We want the pressure at which GeSnO2 (P4/nmm) has a lattice parameter c of 8.897 Å, within 0.050 Å. To find it, runs are made with rev-vdW-DF2 in VASP 6.6.1. Calculations can be run only at the following settings: 0, 2, 4 and 8 GPa.

The search starts at 8 GPa. The result there is 8.353 Å. So far the result is too low. Given that pressure usually shortens the lattice parameters, the setting on the side indicated is 2 GPa, and it yields 8.911 Å. That is close enough to the target to count, and the search ends here. An interpolation between the runs puts the point of exactly 8.897 Å at roughly 2.15 GPa.